Finding the pressure that gives NbB2 (P6/mmm) a chosen Fermi velocity

For NbB2 (P6/mmm), we search for the pressure that brings the Fermi velocity to 8.488 ×10⁵ m/s, accepting any result within 0.010 ×10⁵ m/s. All runs use r2SCAN in the unnamed code. Runs are available at 0, 2, 4 and 6 GPa and at no other settings.

The first run, at 6 GPa, gives 8.621 ×10⁵ m/s.
With the first run at a limit of the range and its value too high, the remaining choices all lie on one side. The run at 2 GPa yields 8.494 ×10⁵ m/s.
With this result inside the tolerance, we stop after two runs.